Finding a target transverse speed of sound among crystals that contain aluminium

Goal: among 13 crystals that contain aluminium, one with a transverse speed of sound of 3.019 km/s, within 0.050 km/s. I run PBE in the unnamed plane-wave code on the candidates one after the other.

The table below gives the mean atomic mass of each candidate, which I already had.

| candidate | structure | mean atomic mass (u) |
|---|---|---|
| Ba2TaAlO6 | Fm-3m | 57.9 |
| AlGaIn4N6 | Cm | 53.3 |
| Al3In3Bi3AsP2 | Cm | 99.1 |
| AlRu | CsCl type | 64.0 |
| TaAlCu2 | P4mm | 83.8 |
| AlGaAsP | I2_12_12_1 | 50.7 |
| YAl2 | cubic Laves | 47.6 |
| Al2SbAs | P3m1 | 62.7 |
| AlIn2P3 | P3m1 | 58.3 |
| Ca2Al7GaO14 | P1 | 23.4 |
| YAl3 | Cu3Au type | 42.5 |
| AlGa3SbAs2P | Cm | 67.3 |
| Al3In3Sb2AsP3 | Pmm2 | 69.7 |

I go by a trend among crystals that contain aluminium: a higher mean atomic mass usually comes with a lower transverse speed of sound.

1. For YAl2, the first candidate, the result is 3.920 km/s.
2. That is too high, so next is a crystal with a higher mean atomic mass: Al3In3Sb2AsP3, at 69.7 u. It gives 2.638 km/s.
3. Linear estimate: mean atomic mass about 63.1 u. Nearest remaining: Al2SbAs, 62.7 u. Result: 2.881 km/s.
4. The last two results point, along a straight line, to a mean atomic mass near 58.7 u. I ran AlIn2P3, whose mean atomic mass is 58.3 u, and got 2.991 km/s.

AlIn2P3 meets the target with 2.991 km/s, after four runs.